**Screening crystals of two elements for a target cohesive energy**

Calculations with PBEsol in VASP are run on one candidate at a time to find which of 9 crystals of two elements has a cohesive energy of 4.870 eV/atom, within 0.100 eV/atom. The geometries used were relaxed with HSE06 in advance.

The table gives the known mean atomic mass for every candidate.

```
candidate    structure  mean atomic mass (u)
SiC           wurtzite                    20
BaO2            I4/mmm                    56
MgTe         rock salt                    76
CdS        zinc blende                    72
Na3P         ReO3 type                    25
InBr              Cmcm                    97
SrO2            I4/mmm                    40
MgO           wurtzite                    20
ZnS           wurtzite                    49
```

Earlier results for crystals of two elements show that those with a higher mean atomic mass mostly have a lower cohesive energy, which guides the choice.

A first calculation, for InBr, gives 2.773 eV/atom.

The last result is too low, so a crystal with a lower mean atomic mass comes next: BaO2, at 56 u. It gives 4.938 eV/atom.

That matches the target of 4.870 eV/atom within the tolerance, so this is the crystal looked for, found after two runs.